At which strain along [0001] under uniaxial stress does the minimum direct gap of Li8PbO6 (R-3) come to 2.713 eV, within 0.005 eV? This is answered with calculations using PBEsol in Quantum ESPRESSO. The choice is limited to -1.6, -0.8, 0, +0.8 and +1.6 %, because runs were possible only at these settings.

We start at 0 %, which gives 2.686 eV. Too low so far, and with only one run the direction is not known. A second run at −0.8 % gives 2.700 eV. A linear estimate from the last two runs puts the target at about −1.54 %, so the next run is at −1.6 %, the nearest setting available. It gives 2.712 eV. This meets the target within the tolerance, which ended the search.